# A crystal with the wanted density among crystals of space group P6_3mc

Among 9 crystals of space group P6_3mc, I'm looking for one whose density comes to 9.39 g/cm³, within 0.20 g/cm³. Method: PBE in VASP 6.6.1, one candidate per run. Here is the known mean atomic mass for every candidate:

| candidate | mean atomic mass (u) |
|---|---|
| ZnCdO2 | 52 |
| TiTaC2 | 63 |
| HfTaAlC | 100 |
| NbAlWC | 79 |
| VSiC2 | 26 |
| Ti2MoSiC2 | 41 |
| K6CdTe4 | 78 |
| Ti2AlMoC2 | 40 |
| HfSiC2 | 58 |

Guide for the choice: in earlier results for crystals of space group P6_3mc, those with a higher mean atomic mass mostly also have a higher density. The first run is for ZnCdO2: 5.96 g/cm³. The result is below the target, so the next candidate should have a higher mean atomic mass. NbAlWC has 79 u and comes out at 9.37 g/cm³. This result fits, so this crystal is the answer and the search ends.